At which pressure does the minimum direct gap of SiGeN2O (Cc) come to 4.00 eV, to within 0.02 eV? Calculations with PBE in VASP are used to find out. Runs are limited to 0, 2, 4 and 6 GPa.

Run 1 at 6 GPa gives 4.15 eV. The first run used a setting at one end of the range, and its result was too high. Only settings on one side of it remain, so 4 GPa is run next. It gives 4.00 eV. This is within the tolerance, and the search ends.